Which of 13 crystals that contain molybdenum has a density of states near the Fermi level of 0.215 states/eV per atom, within 0.030 states/eV per atom? The search answers this by calculating one candidate at a time with RPBE in SIESTA 5.4.2.

For each candidate, the mean nearest-neighbour distance is already known from previous calculations. The table collects these values.

```json
[
  {"candidate": "NbMoN2", "structure": "Pmm2", "mean nearest-neighbour distance (Å)": 2.2203},
  {"candidate": "CrMoN2", "structure": "Pmm2", "mean nearest-neighbour distance (Å)": 2.1115},
  {"candidate": "NbMoN2", "structure": "P6_3/mmc", "mean nearest-neighbour distance (Å)": 2.2181},
  {"candidate": "NbWMo", "structure": "I4mm", "mean nearest-neighbour distance (Å)": 2.7756},
  {"candidate": "HfMo2", "structure": "cubic Laves", "mean nearest-neighbour distance (Å)": 2.8501},
  {"candidate": "TiNbMo", "structure": "I4mm", "mean nearest-neighbour distance (Å)": 2.7600},
  {"candidate": "NbVMo", "structure": "I4mm", "mean nearest-neighbour distance (Å)": 2.7156},
  {"candidate": "MoC", "structure": "WC type", "mean nearest-neighbour distance (Å)": 2.2053},
  {"candidate": "HfTiMoN3", "structure": "P3m1", "mean nearest-neighbour distance (Å)": 2.1882},
  {"candidate": "MoSnO4F2", "structure": "Pmmm", "mean nearest-neighbour distance (Å)": 1.9361},
  {"candidate": "TiNbMo2", "structure": "Imm2", "mean nearest-neighbour distance (Å)": 2.7375},
  {"candidate": "ZrW2Mo", "structure": "P2/m", "mean nearest-neighbour distance (Å)": 2.7817},
  {"candidate": "TiMoSi3Ge", "structure": "C2", "mean nearest-neighbour distance (Å)": 2.5554}
]
```

Among crystals that contain molybdenum, a larger mean nearest-neighbour distance mostly goes with a higher density of states near the Fermi level. The search uses this to pick candidates.

1. NbWMo is calculated first. It gives 0.431 states/eV per atom.
2. The value is above the target. The next candidate should have a smaller mean nearest-neighbour distance. TiMoSi3Ge has 2.5554 Å, and it gives 0.428 states/eV per atom.
3. This result is too high. A crystal with a smaller mean nearest-neighbour distance is therefore next. This is NbMoN2 (Pmm2), with a mean nearest-neighbour distance of 2.2203 Å. It gives 0.417 states/eV per atom.
4. This is above the target. The next crystal is MoSnO4F2, whose mean nearest-neighbour distance of 1.9361 Å is smaller. It gives 0.230 states/eV per atom.

The result matches the target of 0.215 states/eV per atom within the tolerance. The search ends with this crystal.